For NiRu2 (C2/m), the biaxial strain in the (001) plane is sought at which the mean nearest-neighbour distance comes to 2.5515 Å within 0.0004 Å. The runs use MACE-MPA-0 in MACE 0.3.16. Calculations are available only at the following settings: -1.5, -1, -0.5 and 0 %.

The first run, at 0 %, gives 2.5569 Å. It is known that stretching a crystal usually moves its atoms apart. As the value is too high, the search moves to −1 % and obtains 2.5516 Å. The value falls inside the tolerance around the target, 2.5515 Å, and the search ends.